**Searching crystals of space group R3 for a target mean nearest-neighbour distance**

Using Quantum ESPRESSO at the PBEsol level, we looked for a crystal among 15 crystals of space group R3 whose mean nearest-neighbour distance is 2.27 Å, within 0.03 Å, one calculation at a time.

Each candidate's mean atomic mass, already known, is given below.

\begin{tabular}{lr}
\hline
candidate & mean atomic mass (u) \\
\hline
Sc2GaInS6 & 47 \\
Li2TiWO6 & 34 \\
AlGa2InSe6 & 76 \\
Li2TaVO6 & 34 \\
VAl3O6 & 23 \\
Ga3InC6N12 & 26 \\
Cd2Ge2I3N3 & 79 \\
CrAlMo4N6 & 46 \\
Fe3RuSi4 & 48 \\
MgZnGeSnO6 & 38 \\
Si3Ge3N8 & 30 \\
NaLiTiMoO6 & 27 \\
La4Y2O9 & 58 \\
Zr3Si3N8 & 34 \\
Cd2SiGeO6 & 42 \\
\hline
\end{tabular}

The choice is guided by earlier results for crystals of space group R3: in these, a higher mean atomic mass usually comes with a larger mean nearest-neighbour distance.

Starting with Zr3Si3N8, we obtain 1.81 Å. Below the target, hence a higher mean atomic mass: La4Y2O9, with 58 u, gives 2.33 Å. Too high. A lower mean atomic mass should help, so Fe3RuSi4 (48 u) comes next, giving 2.28 Å. This meets the target of 2.27 Å, so it is the crystal in question.